Finding the thickness of a film with (110) faces that gives SnS2 (I-42d) the band gap we want

Suppose we want the band gap of SnS2 (I-42d) to be 1.51 eV, give or take 0.01 eV. What thickness of a film with (110) faces is needed? Calculations with PBE, using VASP 6.6.1, will tell us. We are limited to a fixed set of settings here, namely 8.7, 10.9, 13 and 15.2 Å, so no other values can be chosen.

Starting at 8.7 Å, we obtain 1.57 eV. Our first run sat at one end of the range of settings, and the value it gave was too high. The only way forward is towards the other end, so we try 10.9 Å next and obtain 1.51 eV. That falls within the tolerance, and the search is complete.